The biaxial strain in the (0001) plane is to be found at which SiC (P-6m2) has an elastic constant C12 of 197 GPa, within 3 GPa. Calculations are done with rev-vdW-DF2 in Quantum ESPRESSO 7.5. The available settings are limited to -1.5, -1, -0.5 and 0 %.

The first run is made at 0 %. Result: 171 GPa. The result from the first run, made at one end of the settings, is too low. The search is thus confined to one side, and -0.5 % follows. The value obtained is 187 GPa.

A straight line through the two latest results meets the target at about -0.81 %. The setting -1 % is taken as nearest and gives 203 GPa. No setting meets the target. The results for the neighbouring settings -1 % and -0.5 % bracket 197 GPa, yet both fall outside the tolerance. -1 % comes closest, at 203 GPa. A straight line between the two results reaches the target near -0.81 %.